The aim here is to find the biaxial strain in the (001) plane at which Zn2CoAg (P4/mmm) attains a maximum zone-centre phonon frequency without LO shift of 241 cm⁻¹, to within 1 cm⁻¹. The answer comes from calculations with PET-MAD-S 1.6, run in UPET. Within this study, a crystal can be computed at -1, -0.5, 0, +0.5 and +1 % only.

A first calculation at +1 % yields 236 cm⁻¹. With the extreme setting of the first run giving too low a result, every remaining candidate lay on a single side of it. Of these, +0.5 % was tried next, and the calculation returned 238 cm⁻¹.

Since the value is approaching the target but has not reached it, the following run is at -0.5 %. It returns 244 cm⁻¹. Drawing a straight line through the last two points places the target near 0.00 %. The run is made at 0 %, the nearest possible setting, and returns 241 cm⁻¹. That is close enough to the target of 241 cm⁻¹, so the search stops after four runs.